**Finding the biaxial strain in the (001) plane that gives GaInAs2 (P-4m2) a target in-plane stress**

At which biaxial strain in the (001) plane does GaInAs2 (P-4m2) attain an in-plane stress of -0.36 GPa, within 0.08 GPa? PET-OMat-S calculations in UPET address this. Within this study, simulations are restricted to -1, -0.5, +0.5 and +1 %.

Initially, at +1 %, the value is 0.79 GPa. The value so far is too high. Since more stretching needs more tensile stress, the next run uses -0.5 % and gives -0.40 GPa. The result agrees with the target of -0.36 GPa within the tolerance, and the search is complete.